The objective is an in-plane stress of −5.646 GPa for SiC (zinc blende), to within 1.000 GPa, by adjusting the biaxial strain in the (001) plane. Each run is an LDA calculation in GPAW. Only the following settings can be evaluated: -2.4, -1.2, +1.2 and +2.4 %.

An initial run is made at +1.2 % and gives 5.133 GPa. The value so far is too high. Since more stretching needs more tensile stress, the next run uses −1.2 %, which gives −5.561 GPa. The result agrees with the target of −5.646 GPa within the tolerance, so no further runs are needed.